Exercise: setting the volume per atom of RbLaS2 (R-3m) by changing the biaxial strain in the (0001) plane

We want to know at which biaxial strain in the (0001) plane the volume per atom of RbLaS2 (R-3m) comes to 31.67 Å³, allowing 0.08 Å³ either way. PBE calculations in VASP will tell us. You can only run the calculation at the following settings: -2, -1, 0, +1 and +2 %.

The first run, at 0 %, gives 31.11 Å³.

At this point the result is too low, and stretching a crystal usually gives it more volume. The search therefore continues with +1 %, which yields 31.50 Å³.

The direction was right, the step too small. At +2 %, further along, the result is 31.89 Å³.

None of the available settings works. The results for the neighbouring settings +1 % and +2 % lie on either side of 31.67 Å³, each outside the tolerance. The best we can offer is +1 %, at 31.50 Å³. A straight line between the two results gives about +1.4 % for the target.